At which pressure does the shortest interatomic distance of SnO2 (rutile) reach 1.966 Å, to within 0.008 Å? Calculations with r2SCAN in the unnamed code are used to find out. Calculations can be run only at the following settings: -2, -1, 0, 1.8, 4.2, 9, 18, 30, 45 and 60 GPa.

At 4.2 GPa, the starting point, the result is 2.041 Å. The value so far is too high. Since pressure usually brings the atoms closer together, the next setting to try is 60 GPa, which gives 1.905 Å. The last two points, joined by a straight line, reach the target at about 35.0 GPa. The closest available setting, 30 GPa, gives 1.962 Å. That is close enough to the target to count, and the search ends here.